**Determination of the share of Ga replaced by Al at which Ga2SbAs (R3m) attains a prescribed mean nearest-neighbour distance**

The share of Ga replaced by Al at which the mean nearest-neighbour distance of Ga2SbAs (R3m) attains 2.5196 Å, to within 0.0005 Å, is to be determined. For this purpose, calculations are carried out with r2SCAN using VASP. The settings open to calculation are restricted to 0, 12.5, 62.5, 75 and 100 %.

The search is begun at 0 %, where 2.5186 Å is obtained.
The first run was made at the outermost setting available, and the value it gave lies below the target. Only settings on one side therefore remain, and the next run is made at 12.5 %, which gives 2.5198 Å.
With 2.5198 Å at 12.5 %, the target is met, and no further runs are needed.